The mean nearest-neighbour distance of Ba2SnPbO6 (P4/mmm) depends on the pressure. Target: 2.222 Å, tolerance 0.004 Å. Each run is a PBEsol calculation in VASP. The calculations cover 0, 4, 8 and 12 GPa. No other settings are available.

Start at 0 GPa. Result: 2.249 Å. The value so far is too high. Since pressure usually brings the atoms closer together, the next setting is 8 GPa. It gives 2.212 Å. A linear estimate puts the target near 5.8 GPa. The run at 4 GPa, the nearest available, gives 2.230 Å. No setting meets the tolerance. The target 2.222 Å lies between the results for 4 GPa and 8 GPa, two neighbouring settings. Neither is close enough. The nearest is 4 GPa, with 2.230 Å. A straight line between the two results reaches the target at about 5.8 GPa.